Selection of a crystal by minimum direct gap among crystals of three elements

Which of 9 crystals of three elements has a minimum direct gap of 2.86 eV within 0.09 eV? Candidates are calculated one after the other with PBEsol+D3(BJ) in SIESTA 5.4.2. The input structures were relaxed with PBEsol prior to this work. For all candidates the mean atomic mass is available in advance:

| candidate | structure | mean atomic mass (u) |
|---|---|---|
| Ag2GeS3 | Cmc2_1 | 64.09 |
| GaAlAs2 | P-4m2 | 61.64 |
| AlInO3 | P6_3/mmc | 37.96 |
| ZnGa2O4 | spinel | 38.40 |
| Al5InN6 | Cm | 27.81 |
| AlGaO3 | Cm | 28.94 |
| MgZn6O7 | R3m | 37.76 |
| MgGeO3 | Pnma | 28.99 |
| Si2N2O | Cmc2_1 | 20.04 |

Earlier results for crystals of three elements show that those with a higher mean atomic mass mostly have a smaller minimum direct gap. This guides the choice of candidates.

The first candidate is AlInO3. Its minimum direct gap comes out as 2.57 eV. Too low. Moving to a lower mean atomic mass, the next run is MgGeO3 (mean atomic mass 28.99 u), with a result of 2.89 eV. This crystal is the one sought, and the search ends.